## Screening crystals that contain oxygen by band gap

We calculate the band gap of 12 crystals that contain oxygen one after the other with PBEsol+D3 in SIESTA, until a value lies within 0.3 eV of 6.4 eV.

For each candidate, the volume per atom is known from earlier calculations:

| candidate | structure | volume per atom (Å³) |
|---|---|---|
| Na3AgC2O6 | P-6m2 | 11.95 |
| Al2O3 | R-3c | 8.54 |
| Al2O3 | C2/m | 9.35 |
| LaClO | P4/nmm | 18.67 |
| CO2 | P4_12_12 | 7.43 |
| BPO4 | I-4 | 9.94 |
| Mg3H4O5 | P-3m1 | 7.92 |
| LiO | P-62m | 7.93 |
| CaSi2O5 | C2/c | 9.95 |
| Ba2GeO4 | I4/mmm | 14.67 |
| Ca3GeO | Pm-3m | 20.07 |
| CdO | wurtzite | 16.14 |

The search draws on a trend seen earlier for crystals that contain oxygen: a larger volume per atom mostly comes with a smaller band gap. Candidate 1, Mg3H4O5, yields 4.3 eV. Since the value is below the target, the next candidate has a smaller volume per atom: CO2 at 7.43 Å³, giving 6.3 eV. With this result the crystal in question is found, after two runs.